Adjusting biaxial strain in the (001) plane to reach a chosen minimum direct gap in ZrO2 (P4_2/nmc)

This workflow looks for the biaxial strain in the (001) plane that brings the minimum direct gap of ZrO2 (P4_2/nmc) to 4.130 eV, allowing a deviation of 0.009 eV, and answers the question with PBEsol calculations in SIESTA 5.4.2. Calculations are limited to a fixed set of settings, namely -2.4, -1.6, -0.8 and 0 %.

At 0 %, the starting point, the result is 4.005 eV. With the starting setting at the edge of what is available and its result below the target, the search can only proceed in one direction. It moves to -0.8 %, where the calculation returns 4.056 eV. A linear estimate based on the last two runs gives about -1.96 %, and the run at the nearest available setting, -1.6 %, results in 4.106 eV. The direction of the last step was right but its size was too small, so -2.4 % is tried next and gives 4.153 eV. No available setting meets the tolerance. The target of 4.130 eV lies between the results of the neighbouring settings -2.4 % and -1.6 %, but both miss it by too much. Of the two, -2.4 % comes closest with 4.153 eV, and linear interpolation places the target at roughly -2.01 %.